The question: which of 8 crystals of space group Pnma has an effective electron mass of 0.32 mₑ, within 0.01 mₑ? We calculate the effective electron mass with LDA in GPAW 26.7.0, one candidate at a time. The structures used here had already been relaxed with r2SCAN+D3(BJ). The table lists the band gap of each candidate, as known from earlier calculations.

```
candidate  band gap (eV)
In2SeS              0.43
SbSBr               1.56
SbSI                1.49
HgS                 1.23
BiTeBr              1.11
BiSBr               1.80
SbSCl               1.50
HgSe                0.74
```

Earlier results for crystals of space group Pnma show that those with a larger band gap mostly have a larger effective electron mass. We use this to guide the choice.

1. First up is BiTeBr, with an effective electron mass of 0.25 mₑ.
2. That is too low, so next we take a crystal with a larger band gap: HgS, whose band gap is 1.23 eV. It gives 0.32 mₑ.

That is within the tolerance, so the search is over.